We look for the strain along [001] under uniaxial stress at which LiGaO2 (P4/mmm) has a volume per atom of 8.44 Å³, within 0.01 Å³. The runs use PBEsol in GPAW. Only the following settings are available for calculation: -3, -2, -1 and 0 %.

The search begins at 0 %, where the value is 8.54 Å³. The value so far is too high. Since stretching a crystal usually gives it more volume, the next run uses −2 %. It gives 8.44 Å³. The deviation from the target 8.44 Å³ is within the tolerance. The search ends here.